# Matching a wanted formation energy within a set of crystals of space group P4/mmm

Among 9 crystals of space group P4/mmm, we look for one whose formation energy is −2.7575 eV/atom, to within 0.1000 eV/atom. Each candidate is calculated separately with PBEsol, using CP2K. Below, the candidates are listed with their mean atomic mass, which we know beforehand.

| candidate | mean atomic mass (u) |
|---|---|
| K2TaNbO6 | 44.80 |
| MnPt | 125.01 |
| SrMgF4 | 31.32 |
| GeSnSe2 | 87.32 |
| GeSnS2 | 63.86 |
| BaMn2SnO6 | 46.19 |
| Ba2SrHf3O9 | 69.45 |
| GeSnTe2 | 111.63 |
| SrMgBr4 | 71.92 |

In earlier results for crystals of space group P4/mmm, crystals whose mean atomic mass is higher mostly have a formation energy that is higher. This gives us a reasonable order in which to try the candidates.

We start the search with SrMgF4 and obtain −3.5522 eV/atom.

We are below the target, and a crystal with a higher mean atomic mass comes next: K2TaNbO6, at 44.80 u. Its result is −2.7118 eV/atom.

With this, the target of −2.7575 eV/atom is met, and the search among the crystals ends.